Which biaxial strain in the (0001) plane brings the volume per atom of Si3SnO8 (P3) to 18.549 Å³, within 0.090 Å³? Calculations with PBEsol, done in VASP 6.6.1, settle this. Runs are possible only at -3, -1.5, 0, +1.5 and +3 %.

At 0 %, the first run gives 17.613 Å³. The value is too low. We know that stretching a crystal usually gives it more volume. So we move to +1.5 %. The result is 18.067 Å³.

A linear estimate from the last two runs gives about +3.1 %. The run is made at +3 %, the nearest setting. Result: 18.487 Å³. This lies within the tolerance. The search is complete after three runs.